At which biaxial strain in the (0001) plane does the density of VMoSe2S2 (P3m1) come to 5.675 g/cm³, to within 0.010 g/cm³? Calculations with PBE+D3(BJ) in GPAW are used to find out. Settings other than -0.75, 0, +0.75 and +1.5 % cannot be run.

A first calculation at 0 % yields 5.645 g/cm³. Stretching a crystal usually lowers its density, and the value so far is too low. The next run accordingly uses −0.75 % and yields 5.712 g/cm³. Of the available settings, −0.75 % and 0 % are neighbours whose results lie on either side of the target of 5.675 g/cm³, both outside the tolerance. 0 % gives the closest value, 5.645 g/cm³. The target would be reached at about −0.34 % on a straight line between the two results.